Selection of a crystal by formation energy from crystals that contain lanthanum

The aim is to find which of 12 crystals that contain lanthanum has a formation energy of -0.55 eV/atom, within 0.10 eV/atom. The formation energy is calculated with vdW-DF in SIESTA, one candidate at a time. Each candidate's mean atomic mass is already available, as listed below.

| candidate | structure | mean atomic mass (u) |
|---|---|---|
| LaAu | Cmcm | 167.9 |
| LaSO | Cmce | 62.3 |
| LaLuO3 | I4/mcm | 72.4 |
| LaAuS2 | Pnnm | 100.0 |
| LaTiO3 | I4/mcm | 47.0 |
| LiLaAg | P-6m2 | 84.6 |
| LaCuAg | P-6m2 | 103.4 |
| LaAgAu | P-6m2 | 147.9 |
| LaGaO3 | I4/mcm | 51.3 |
| LaAlO3 | I4/mcm | 42.8 |
| LaScO3 | I4/mcm | 46.4 |
| LaNiAg | P-6m2 | 101.8 |

The choice is guided by earlier results for crystals that contain lanthanum: where the mean atomic mass is higher, the formation energy is mostly higher as well.

The formation energy of LaAuS2, the first candidate, comes out as -1.57 eV/atom. Too low, so we move to a higher mean atomic mass: LaAgAu, with 147.9 u, gives -0.60 eV/atom. This lies within tolerance, so this crystal is the one sought.